Selecting from crystals of two elements by band gap

We search 13 crystals of two elements for a band gap of 3.27 eV within 0.20 eV, calculating each candidate separately with PBEsol+D3 in SIESTA. The calculations start from structures already relaxed with PBE. The mean atomic mass is available in advance for every candidate and appears in the table below.

```
candidate	structure	mean atomic mass (u)
ZnO	wurtzite	40.7
Sn3N4	P6_3/m	58.9
GaSb	zinc blende	95.7
SiO2	P3_121	20.0
Si3N4	Fd-3m	20.0
AlN	zinc blende	20.5
ZnS	P6_3mc	48.7
SiC	zinc blende	20.0
SiO2	P2_12_12_1	20.0
Zn3P2	P4_2/nmc	51.6
AlSb	zinc blende	74.4
Si3N4	P31c	20.0
AlAs	zinc blende	51.0
```

Among crystals of two elements, a higher mean atomic mass mostly goes with a smaller band gap, according to earlier results. The search uses this to pick candidates. ZnO comes first and gives a band gap of 0.85 eV. The result falls short of the target. We pick SiO2 (P3_121), with a lower mean atomic mass of 20.0 u, and obtain 5.77 eV. The result exceeds the target. We pick AlN, with a higher mean atomic mass of 20.5 u, and obtain 3.17 eV. This is the crystal the search looks for, so the search stops.